Suppose we need the band gap of Si3N4 (P31c) to be 4.84 eV, within 0.02 eV. We find the biaxial strain in the (0001) plane that achieves this by calculating with PBE in GPAW 26.7.0 at one setting after another. The available settings are -1, -0.5, 0, +0.5 and +1 %. Any answer therefore has to be one of these values.

The first run, at 0 %, gives 4.66 eV. The value is below the target. With only one point we cannot yet say in which direction to move, so we try −0.5 % next and get 4.75 eV. The last two runs define a straight line, and it meets the target at about −1.00 %. Since −1 % is the nearest setting we can use, we run there and find 4.85 eV. This meets the target within the tolerance, and the search stops here. All together, three runs were made.